At which strain along a shortest lattice vector under uniaxial stress does the band gap of In6Se5S (single layer) reach 1.729 eV, within 0.010 eV? Calculations with PBEsol in the unnamed code should answer this. The available settings are -2, -1, 0, +1 and +2 %, and no others.

A first run at 0 % comes out at 1.665 eV.

The value is below the target. To see which way the setting acts, we try -2 % and get 1.786 eV.

A linear estimate from the last two points puts the target near -1.1 %. We run the closest available setting, -1 %, and get 1.732 eV.

That matches 1.729 eV within the tolerance, so no more runs are needed.